## Determination of the shear strain between [001] and [100] at which PbO (Pbcm) attains a specified minimum direct gap

Calculations with HSE06@PBE, carried out in GPAW 26.7.0, were used to determine the shear strain between [001] and [100] at which the minimum direct gap of PbO (Pbcm) equals 3.064 eV within 0.007 eV. Structural relaxation was carried out separately, with PBE+D3(BJ), before the properties were computed. Results exist for the settings 0, +2.25, +4.5 and +6.75 % only. Intermediate settings were not computed.

The first run, at +2.25 %, gives 3.086 eV. As the result exceeds the target and its dependence is not yet known, a further run is made at +6.75 %. It gives 2.992 eV.

With the target enclosed by the runs at +2.25 % and +6.75 %, the next calculation is at +4.5 %, which gives 3.051 eV. No setting meets the tolerance. The target of 3.064 eV lies between the results for the neighbouring settings +2.25 % and +4.5 %, but neither is close enough. The closer of the two is +4.5 %, with 3.051 eV. A straight line between the two results reaches the target at about +3.7 %.